Among 9 crystals of two elements, a band gap of 1.8 eV (tolerance 0.3 eV) is sought. Each candidate is calculated in turn with G0W0@PBEsol using VASP 6.6.1. The crystal structures had been relaxed beforehand with r2SCAN. The table below lists the mean atomic mass already known for each candidate.

```
candidate     structure  mean atomic mass (u)
AlSb           wurtzite                  74.4
RuS2               Pa-3                  55.1
Al2O3              R-3c                  20.4
MgF2           P4_2/mnm                  20.8
NaN3               R-3m                  16.3
ZnO            P6_3/mmc                  40.7
Mg2Ge      antifluorite                  40.4
CdSe        zinc blende                  95.7
GeC         zinc blende                  42.3
```

Trend from earlier results, limited to crystals of two elements: higher mean atomic mass, mostly smaller band gap. Candidates are picked accordingly.

The first candidate is GeC, with a calculated band gap of 2.3 eV. To bring the value down, AlSb is taken next, with a higher mean atomic mass of 74.4 u. It gives 1.6 eV. This meets the target: AlSb, with 1.6 eV.